We want the pressure at which HfAl (Cmcm) has a density of 9.298 g/cm³. A tolerance of 0.060 g/cm³ is allowed. The runs use PBE in SIESTA 5.4.2. The setting is limited to a fixed set. It can take 0, 5, 10, 15 and 20 GPa, and nothing in between.

The first run is at 10 GPa. It gives 9.631 g/cm³.

We try 5 GPa next, because the value is too high and pressure raises the density. The run gives 9.307 g/cm³. This is within the tolerance. The search ends after two runs.